## Tuning the mean nearest-neighbour distance of ReWO6 (P4/mmm) by biaxial strain in the (001) plane

Goal: find the biaxial strain in the (001) plane that brings the mean nearest-neighbour distance of ReWO6 (P4/mmm) to 1.8732 Å within 0.0020 Å, using PBEsol calculations in VASP. The settings open to me are -3.6, -2.4, -1.2 and 0 %. Nothing in between can be run.

A first calculation at 0 % yields 1.8860 Å.
It is known that stretching a crystal usually moves its atoms apart. The value I have is too high, so I stepped to -2.4 % on the appropriate side and obtained 1.8562 Å.
A linear estimate from the last two points puts the target near -1.0 %. I ran the closest setting, -1.2 %, and got 1.8723 Å.
The result is within tolerance of the target, so no further runs are needed. Total: three runs.